## Biaxial strain in the (11-20) plane and the strain normal to the plane of TaNbC2 (P-6m2): locating a target value

Find the biaxial strain in the (11-20) plane for which the strain normal to the plane of TaNbC2 (P-6m2) equals -0.75 %, within 0.10 %. The calculations use PBE and run in GPAW. The runs can be done at -2.4, -1.2, +1.2 and +2.4 %. No other settings are possible.

First, a run at +2.4 %. This gives -1.43 %. The value so far is too low. We know that a crystal that is stretched in a plane usually gets thinner across it. So the next setting is +1.2 %, on the side this points to. It gives -0.72 %. The run at +1.2 % gives -0.72 %, within the tolerance. The answer is +1.2 %, found after two runs. Between the runs, interpolation puts the exact value of -0.75 % at about +1.25 %.